The strain along [001] under uniaxial stress is sought at which the volume per atom of CoNi6Cu (P4/mmm) comes to 10.44 Å³, within 0.01 Å³. The volume per atom is calculated with PBEsol in Quantum ESPRESSO 7.5. Given: calculations can be carried out at -1.6, -0.8, 0, +0.8 and +1.6 % and at no intermediate or further setting.

The first run is at 0 % and gives 10.48 Å³. The value so far is too high. Since stretching a crystal usually gives it more volume, the next setting is -0.8 %, on the side this indicates. It gives 10.46 Å³. A straight line through the last two runs reaches the target at about -1.60 %. The nearest available setting is -1.6 %, which gives 10.44 Å³. That meets the target of 10.44 Å³ within the tolerance, so no further run is needed.